We are looking for a crystal among 10 crystals of four elements whose formation energy is -1.37 eV/atom, give or take 0.06 eV/atom. Each candidate is calculated separately with PBEsol in the unnamed plane-wave code. Each candidate comes with a known mean atomic mass, listed below.

\begin{tabular}{lrr}
\hline
candidate & structure & mean atomic mass (u) \\
\hline
TiSi2SnC2 & Imm2 & 41.13 \\
Zn2Cd4Te3Se3 & Cm & 100.01 \\
TaNbMo2As8 & Pm & 88.76 \\
Ba2Al3GaO8 & P3 & 39.52 \\
Mn2FeCuO6 & R3 & 32.53 \\
TiTaNbRu3 & P4mm & 104.16 \\
NaLiCu2Se2 & Immm & 52.49 \\
Zn4Si3GeO12 & R3 & 30.52 \\
Na2HIO & Pnma & 37.98 \\
GaInCdO4 & R3m & 51.56 \\
\hline
\end{tabular}

Within crystals of four elements, earlier results link the two properties. Crystals with a higher mean atomic mass mostly have a higher formation energy, and we pick the next candidate with this in mind.

First we calculate TiSi2SnC2 and get 0.21 eV/atom.

To bring the result down, we choose Zn4Si3GeO12, whose mean atomic mass of 30.52 u is lower. Its result is -2.00 eV/atom.

Fitting a straight line to the last two results gives a mean atomic mass of about 33.54 u. The best match left is Mn2FeCuO6 (32.53 u), which comes out at -1.44 eV/atom.

Too low. We pick Na2HIO, whose mean atomic mass is higher at 37.98 u, and obtain -1.36 eV/atom.

This crystal meets the target of -1.37 eV/atom within the tolerance, so we stop after four runs.